A density of 5.1 g/cm³, within 0.1 g/cm³, was sought among 12 crystals of space group R3m that contain nitrogen by calculating one candidate at a time with PBE+D3(BJ) in VASP 6.6.1. The mean atomic mass of each candidate is already known and is listed below.

```
candidate  mean atomic mass (u)
InBSbN                     65.3
InAgNCl                    68.0
InBPN                      42.7
LiAlNCl                    20.8
AlBPN                      20.7
Al2B3PN4                   17.3
LiAlBrN                    32.0
H6CNF                       5.7
AlGaSbN                    58.1
InAuNCl                    90.3
GaBPN                      31.4
MgZnBrN                    45.9
```

Among crystals of space group R3m that contain nitrogen, a higher mean atomic mass has been found in earlier results to go mostly with a higher density, and the choice of candidates was guided accordingly. A value of 6.3 g/cm³ was obtained for the first candidate, InBSbN. As the value exceeded the target, MgZnBrN, whose mean atomic mass is lower at 45.9 u, was calculated next and gave 5.1 g/cm³. Since the result corresponds to the target of 5.1 g/cm³, this crystal was taken as the one sought.